For 8 crystals of space group P4/mmm, PET-OMat-S calculations in UPET 0.3.1 determine the Debye temperature one crystal at a time until one matches 520.9 K within 10.0 K. From earlier calculations, the volume per atom of every candidate is known:

```
candidate,volume per atom (Å³)
TiTaW2,16.595
PbSnS2,26.066
NiPt2Re,14.349
Sr2HfCrO6,13.010
Ca3FeCu2O6,12.252
Ti2MnIr,14.050
Ba2TaFeO6,13.884
ZnPt,14.619
```

Earlier results for crystals of space group P4/mmm show that those with a larger volume per atom mostly have a lower Debye temperature. This guides the choice among the candidates.

First, we calculate Ti2MnIr and obtain 428.2 K.

Since the value is too low, we move to a smaller volume per atom and calculate Ca3FeCu2O6 (12.252 Å³), which yields 514.0 K.

This crystal reaches the target of 520.9 K within the tolerance, and the search stops.